The task: find which of 11 crystals of space group I-4 reaches a band gap of 2.64 eV, within 0.10 eV, calculating one candidate at a time with PBE in VASP. The volume per atom of the candidates, taken from earlier calculations, is listed below.

| candidate | volume per atom (Å³) |
|---|---|
| Li2CdSiSe4 | 24.95 |
| Mg2SiSnP4 | 23.29 |
| ScTaGe2O8 | 10.31 |
| Cu2GePbSe4 | 26.18 |
| HfTiGe2O8 | 10.25 |
| HfSnS4 | 31.46 |
| CaHfTiPbO6 | 12.79 |
| Sc2CdS4 | 27.58 |
| HfSi5N8 | 10.67 |
| In2HgSe4 | 30.55 |
| BeCdSn2P4 | 22.97 |

In earlier results for crystals of space group I-4, volume per atom and band gap mostly move in opposite directions, a larger volume per atom coming with lower values of band gap. The next candidate is chosen accordingly. For HfSnS4, the first candidate, the band gap is 1.52 eV. The value is too low, so BeCdSn2P4 is tried next for its smaller volume per atom of 22.97 Å³. It gives 0.73 eV. Against the rule of thumb, BeCdSn2P4 moved the result away from the target. The volume per atom alone does not decide, and the search continues. A candidate with a smaller volume per atom was needed because the result was too low. HfTiGe2O8, with 10.25 Å³, gave 2.57 eV. That meets the target of 2.64 eV, and the search stops after three runs.